# Finding the biaxial strain in the (001) plane that gives TbCuAs2 (P4/nmm) a chosen volume per atom

The question here is at which biaxial strain in the (001) plane the volume per atom of TbCuAs2 (P4/nmm) reaches 17.780 Å³, to within 0.020 Å³. We answer it with PBEsol calculations in the unnamed code. The calculations can only be run at the following settings: -0.75, 0, +0.75 and +1.5 %.

The first run, at 0 %, gives 17.921 Å³. The result so far is too high. Since stretching a crystal usually gives it more volume, the next setting should lie on the side that corrects this, so we ran -0.75 %, which gave 17.780 Å³. This meets the target within the tolerance, and the search stops here. All together, two runs were made.